The aim was to find which of 16 crystals of space group I-42m has an elastic constant C33 of 230.0 GPa to within 9.0 GPa. Candidates were calculated one after another with VASP 6.6.1 at the PBE level. The following table lists the candidates together with their formation energy, taken from earlier calculations.

| candidate | formation energy (eV/atom) |
|---|---|
| KNa2PS4 | -0.93 |
| Zr2GeSnO8 | -2.48 |
| KNbAg2S4 | -0.70 |
| Be3HgO4 | -1.85 |
| Li3PSe4 | -0.77 |
| Ca2GaCuSe4 | -1.04 |
| In4As3P | -0.24 |
| Mg2ZnCdS4 | -1.06 |
| KLi2PS4 | -0.98 |
| KAg2PS4 | -0.48 |
| KTaAg2S4 | -0.72 |
| Al4As3P | -0.52 |
| MgBe3O4 | -2.64 |
| ZnBe3O4 | -2.35 |
| Cs3NbO8 | -1.44 |
| Be3CdO4 | -2.10 |

Earlier results for crystals of space group I-42m show that those with a higher formation energy mostly have a lower elastic constant C33. This trend was used to guide the choice of candidates.

A value of 108.9 GPa was obtained for the first candidate, Al4As3P. Since the value fell short of the target, Cs3NbO8, with a lower formation energy of -1.44 eV/atom, was calculated next, yielding 30.6 GPa. Contrary to expectation, the value obtained for Cs3NbO8 lies further from the target, showing that the formation energy alone does not govern the outcome. The search was continued. A crystal with a lower formation energy was required, since the result was too low. For MgBe3O4, with -2.64 eV/atom, the calculation yielded 232.7 GPa. Since this result lies within the tolerance, the search was concluded with this crystal.